Which of 11 crystals that contain aluminium has a Debye temperature of 273.1 K, within 20.0 K? We calculate the Debye temperature one candidate at a time with PET-OMat-S in UPET. The table lists the mean atomic mass of each candidate, which is already known.

\begin{tabular}{lrr}
\hline
candidate & structure & mean atomic mass (u) \\
\hline
Al2GaBN4 & I-42m & 24 \\
Al5Sb4P & R3m & 65 \\
Al2AsP & P4/mmm & 40 \\
V3Al2WC2 & P3m1 & 52 \\
BaHfAl2O6 & P4/mmm & 47 \\
Al5Fe3 & P4/mmm & 38 \\
Al3In3Sb2AsP3 & Pmm2 & 70 \\
Al2GaBN4 & I-4 & 24 \\
TiAlCu & P3m1 & 46 \\
AlCoCu2 & P3m1 & 53 \\
Al4Ni3Ag & P4/mmm & 49 \\
\hline
\end{tabular}

For crystals that contain aluminium, earlier results link a higher mean atomic mass to a lower Debye temperature in most cases, and we pick candidates accordingly.

1. For AlCoCu2, the first candidate, we get 403.1 K.
2. The result is too high. Next comes Al5Sb4P, whose mean atomic mass is higher at 65 u, and it yields 300.7 K.
3. From the last two points, a straight line gave about 68 u for the mean atomic mass at the target. Al3In3Sb2AsP3, with 70 u, was nearest among those left and gave 285.2 K.

The search therefore ends with this crystal as the one we are looking for.